This search looked for the biaxial strain in the (001) plane that gave CaAg (Cmcm) a mean nearest-neighbour distance of 3.0614 Å, within 0.0005 Å. The mean nearest-neighbour distance was calculated with MACE-MPA-0, using MACE. The only settings at which runs could be carried out were -0.5, 0, +0.5 and +1 %.

The first setting tried was +0.5 %, and the result was 3.0549 Å. The value was below the target. Since one run could not show the direction, a second run was made at -0.5 %, which gave 3.0614 Å. This was within the tolerance of the target, so the search ended.